**Pressure required for a target mean nearest-neighbour distance in ZnFeCoSi (F-43m)**

The question considered is which pressure brings the mean nearest-neighbour distance of ZnFeCoSi (F-43m) to 2.4867 Å, with a tolerance of 0.0020 Å. It is answered by PET-OMat-S calculations in UPET. Results exist for the settings 0, 3, 6 and 9 GPa only. Intermediate settings were not computed.

A first calculation at 9 GPa gives 2.4561 Å. As pressure usually brings the atoms closer together, and the value obtained so far was too low, the search continued with 6 GPa. The result was 2.4704 Å.

A linear estimate from the last two results places the target near 2.6 GPa. The closest setting, 3 GPa, gives 2.4857 Å. This value lies within the tolerance of the target, and the search stops after three runs.